I look among 11 crystals of three elements for one with a volume per atom of 13.969 Å³ within 0.600 Å³, calculating each candidate in turn with LDA in CP2K.

The mean atomic mass of each candidate is already known and is listed below.

```
candidate	structure	mean atomic mass (u)
CaMnSn	P4/nmm	71.24
CoNi2B3	C2/m	34.79
Ga3AlN4	R-3m	36.52
FeNi2Te4	spinel	97.66
GaSbN2	P-4m2	54.87
TiSnS4	P-3m1	49.14
Si2Ge9Sn	Cm	69.05
Cd2TeS	Cm	96.12
Mg2MnIn	Heusler	54.59
MgSnN2	P3m1	42.76
K2Sn2O3	R-3m	51.94
```

Earlier results for crystals of three elements show that those with a higher mean atomic mass mostly have a larger volume per atom. I used this to choose among the candidates.

Starting with K2Sn2O3, I obtain a volume per atom of 19.966 Å³. Too high, so next comes CoNi2B3 with a lower mean atomic mass of 34.79 u, giving 7.533 Å³. From a straight line through the last two points, the target should lie at a mean atomic mass of about 43.67 u. Among the remaining crystals, MgSnN2 at 42.76 u is closest. It gives 13.681 Å³. MgSnN2 meets the target with 13.681 Å³, after three runs.